Strain along [010] under uniaxial stress required for a target mean nearest-neighbour distance in Ga2O3 (C2/m)

To find at which strain along [010] under uniaxial stress the mean nearest-neighbour distance of Ga2O3 (C2/m) comes to 1.878 Å, within 0.001 Å, we ran calculations with GFN1-xTB in tblite. Only the settings -3, -1.5, 0, +1.5 and +3 % can be used for the calculations.

The first run, at 0 %, gives 1.881 Å. So far the result is too high. It is known that stretching a crystal usually moves its atoms apart, and this points to -1.5 % as the next setting. That run gives 1.878 Å. This meets the tolerance, and no further runs are needed.